### A target change in volume per atom among point defects in crystals that contain arsenic

Using VASP 6.6.1 and LDA, the change in volume per atom of 12 point defects in crystals that contain arsenic is calculated one candidate at a time until a value of 4.6 % within 0.2 % is found. For each candidate, the distance to the site's neighbours has been obtained in earlier calculations. The values are as follows.

\begin{tabular}{lrrr}
\hline
candidate & crystal structure & defect & mean distance to neighbours (Å) \\
\hline
Al3Ga3As5P & P3m1 & Ge-doped, cell of 48 atoms & 2.4068 \\
Al3AsP2 & Imm2 & Ga-doped, cell of 30 atoms & 2.3736 \\
Ga3As2P & P3m1 & Te-doped, cell of 36 atoms & 2.6547 \\
Ga3Sb2As & P3m1 & S-doped, +3\% biaxial strain in the (0001) plane, cell of 24 atoms & 2.5095 \\
AlAs & wurtzite & 25\% Zn & 2.4352 \\
In2AsP & P-4m2 & 6.25\% Pb & 2.6797 \\
GaAs & Pa-3 & 12.5\% Te & 2.7020 \\
BeSnAs2 & R3m & Ge-doped, cell of 28 atoms & 2.3855 \\
AlGa3Sb2As2 & P3m1 & Si-doped, cell of 32 atoms & 2.3716 \\
Al4GaAs5 & Imm2 & 10\% Ge & 2.4277 \\
Al2Ga2InAs5 & R3m & 25\% Si & 2.4079 \\
In5AsP4 & R3m & 20\% Pb & 2.6884 \\
\hline
\end{tabular}

For point defects in crystals that contain arsenic, earlier results indicate that the change in volume per atom is mostly larger where the distance to the site's neighbours is larger. Candidates are chosen accordingly. For In2AsP with 6.25% Pb, the first candidate, a change in volume per atom of 1.5 % is obtained. As the last value lies below the target, GaAs with 12.5% Te, with a larger distance to the site's neighbours of 2.7020 Å, follows. It yields 4.5 %. This crystal is therefore the one sought, and the search ends after two runs.